**A search over crystals that contain silicon for a chosen minimum direct gap**

The task is to find, among 11 crystals that contain silicon, a crystal whose minimum direct gap is 2.198 eV to within 0.100 eV. Each candidate is calculated in turn with LAK, using VASP. All calculations start from structures that were relaxed with r2SCAN in a previous step.

The mean atomic mass of every candidate is known in advance and is given in the following table.

<table>
<tr><th>candidate</th><th>structure</th><th>mean atomic mass (u)</th></tr>
<tr><td>Si3Ge5</td><td>P3m1</td><td>55.93</td></tr>
<tr><td>Si5GeP8</td><td>Cc</td><td>32.92</td></tr>
<tr><td>La2MgSiO6</td><td>P4/mmm</td><td>42.62</td></tr>
<tr><td>ZrSi2GeO8</td><td>Pm</td><td>29.00</td></tr>
<tr><td>MgSiAs2</td><td>I-42d</td><td>50.56</td></tr>
<tr><td>Si7SnC8</td><td>Cm</td><td>25.71</td></tr>
<tr><td>Ca3SiSe</td><td>P3m1</td><td>45.46</td></tr>
<tr><td>Si5SnC6</td><td>Cm</td><td>27.60</td></tr>
<tr><td>TiSi4C5</td><td>R3m</td><td>22.03</td></tr>
<tr><td>Cd4Si3GeN8</td><td>P1</td><td>44.91</td></tr>
<tr><td>SiO2</td><td>P3_221</td><td>20.03</td></tr>
</table>

Among crystals that contain silicon, earlier results show that the minimum direct gap is mostly smaller when the mean atomic mass is higher, which gives us a sensible order in which to test the candidates. The calculation for Si5GeP8, our first candidate, yields 1.081 eV. Because the value is below the target, we look for a lower mean atomic mass and take Si7SnC8 (25.71 u). Its result is 2.437 eV. From the last two results, a linear estimate gives a mean atomic mass of roughly 26.98 u. Among the candidates left, Si5SnC6 is nearest with 27.60 u. The result is 3.314 eV. Against our expectation, the result for Si5SnC6 moved away from the target, a reminder that the mean atomic mass is only a rough guide. The search continues. Because the value is above the target, we look for a higher mean atomic mass and take ZrSi2GeO8 (29.00 u). Its result is 2.232 eV. The search among the crystals is complete, since this one meets the target of 2.198 eV.